This search looks for the biaxial strain in the (0001) plane at which Li2NbBiO6 (R3) has a mean nearest-neighbour distance of 1.965 Å, within 0.001 Å. Each run uses PBEsol in SIESTA. Runs are available only at -1.5, -1, -0.5 and 0 %.

The first run, at -0.5 %, gives 1.971 Å.

So far the result is too high. Because stretching a crystal usually moves its atoms apart, the search moved to -1 %. That run gave 1.965 Å. The target of 1.965 Å is reached within the tolerance. The search ends here after two runs.